# Density of states near the Fermi level among crystals that contain tantalum

For 11 crystals that contain tantalum, the density of states near the Fermi level is calculated successively with PBEsol in GPAW 26.7.0 until one is found with a value of 0.255 states/eV per atom, within 0.020 states/eV per atom.

For each candidate the mean nearest-neighbour distance is known from prior calculations, as set out below.

| candidate | structure | mean nearest-neighbour distance (Å) |
|---|---|---|
| Hf2TaC2N | P-3m1 | 2.253 |
| TaSnPbC | P3m1 | 2.434 |
| TaWMoSi6 | Fmm2 | 2.616 |
| HfTa2C3 | Immm | 2.236 |
| TaNbB2 | Amm2 | 2.134 |
| TaCo6W | P4/mmm | 2.506 |
| TaAs2 | I4/mmm | 2.760 |
| ScTaZnPt | P4mm | 2.770 |
| TiTaAlW | P4mm | 2.741 |
| TaSi2 | I4/mmm | 2.670 |
| Ta4WCN4 | P3m1 | 2.191 |

Earlier results for crystals that contain tantalum show that those with a larger mean nearest-neighbour distance mostly have a higher density of states near the Fermi level, and this tendency guides the choice of candidates. The first calculation concerns ScTaZnPt and yields a density of states near the Fermi level of 0.682 states/eV per atom. The value lies above the target. The next candidate is therefore Hf2TaC2N, with a smaller mean nearest-neighbour distance of 2.253 Å, and its calculation yields 0.251 states/eV per atom. Hf2TaC2N meets the target with a value of 0.251 states/eV per atom. The search required two runs.